Here's the question. At what biaxial strain in the (11-20) plane does the volume per atom of YGa2 (P6/mmm) reach 19.76 Å³, within 0.03 Å³? We answer it with PET-OMAD-S calculations in UPET 0.3.1. We can't pick any setting we like. We can run at -2.25, -1.5, -0.75 and 0 %, and only there.

First run: 0 %. Result: 20.16 Å³.

Right now we are too high. Here is the physics: stretching a crystal usually gives it more volume. That points to -0.75 %. The result is 19.95 Å³.

Draw a straight line through the last two runs. It hits the target at about -1.43 %. The nearest setting we can use is -1.5 %. There we get 19.74 Å³.

That is inside the tolerance. We end the search after three runs.